Calculations with r2SCAN in GPAW are used to answer one question: at which biaxial strain in the (001) plane does Ga3Fe (P4_2/mnm) reach a density of 6.967 g/cm³, within 0.010 g/cm³? Runs can only be made at -1.2, 0, +1.2 and +2.4 %.

The search begins at -1.2 %, and this run gives 7.136 g/cm³.
Here the result is too high. Since stretching a crystal usually lowers its density, we can tell where to look rather than guess. The next run uses +1.2 %, and it yields 6.973 g/cm³.
This is within the tolerance of the target, so the search ends after two runs.